## Search over biaxial strain in the (10-10) plane for a target volume per atom in Ga3As2P (P6_3mc)

For Ga3As2P (P6_3mc), the goal is a volume per atom of 22.003 Å³ within 0.040 Å³, and the biaxial strain in the (10-10) plane that gives it is sought through PBEsol calculations in Quantum ESPRESSO. Only the settings -0.8, 0, +0.8 and +1.6 % were available for the runs.

The first run, at 0 %, gives 21.776 Å³. It is known that stretching a crystal usually gives it more volume. With the current value too low, this points to +1.6 %, and the result there is 22.282 Å³. According to a straight line through the two latest runs, the target should be met near +0.72 %. The nearest setting, +0.8 %, gives 22.030 Å³. This is within the tolerance, and the search ends after three runs.